Search over thickness of a film with (110) faces for a wanted band gap of AlAs (zinc blende)

What thickness of a film with (110) faces brings the band gap of AlAs (zinc blende) to 0.355 eV, within 0.030 eV? This was settled by calculations with PBE, using SIESTA. All structures used here had first been relaxed with r2SCAN. Calculations are restricted to the settings 6, 10, 14.1 and 18.1 Å, and no others can be run.

First, a run at 10 Å was made, giving 0.870 eV. Too high a value was obtained, and one run does not show which way to go. A second run at 6 Å gave 0.356 eV. The tolerance is met by this value, so the search was concluded.